Here the search is over 8 crystals that contain lead for a longitudinal speed of sound of 3.458 km/s, allowing 0.090 km/s. The calculations are done one at a time with optB88-vdW in CP2K.

Earlier calculations give the mean nearest-neighbour distance for every candidate, listed below.

| candidate | structure | mean nearest-neighbour distance (Å) |
|---|---|---|
| PbTiO3 | cubic perovskite | 2.1496 |
| CdPbAs2 | I-42d | 2.7178 |
| HfPbO3 | cubic perovskite | 2.2391 |
| SnPbO3 | cubic perovskite | 2.2445 |
| CdPb3Se4 | Pm-3m | 3.0867 |
| SnPb3Te4 | Pm-3m | 3.2983 |
| HgPbTe2 | R-3m | 3.1794 |
| Cd3PbSe4 | Pm-3m | 2.9524 |

Among crystals that contain lead, the earlier results show a trend: a larger mean nearest-neighbour distance mostly comes with a lower longitudinal speed of sound. This tells us where to look.

First up is SnPbO3, and its longitudinal speed of sound is 5.279 km/s. This is too high. Going to a larger mean nearest-neighbour distance leads to Cd3PbSe4, at 2.9524 Å, which gives 3.630 km/s. A linear estimate based on the last two results points to a mean nearest-neighbour distance of around 3.0262 Å. I took CdPb3Se4, whose mean nearest-neighbour distance of 3.0867 Å is closest, and got 3.301 km/s. So the search stops here without a hit. From what we have computed and the rule we followed, the mean nearest-neighbour distance of the wanted crystal should lie between 2.9524 Å and 3.0867 Å. None of the remaining untried candidates lies there, and the nearest value we found was 3.301 km/s, for CdPb3Se4.